Target: a minimum direct gap of 1.79 eV for MoS2 (P6_3/mmc), within 0.01 eV. The strain along [11-20] under uniaxial stress is varied, and each run is calculated with r2SCAN in Quantum ESPRESSO. Structural relaxation preceded these calculations and was done with PBE+D3(BJ). Runs can be made at -1.5, -0.75, 0, +0.75 and +1.5 % and at no other settings.

The first run, at 0 %, gives 1.83 eV. The value is too high. With a single run the direction is unclear, so a second run is made at +1.5 %. It gives 1.76 eV. Fitting a straight line to the last two runs puts the target near +0.86 %. At +0.75 %, the nearest available setting, the result is 1.79 eV. This lies within the tolerance, and the search is complete.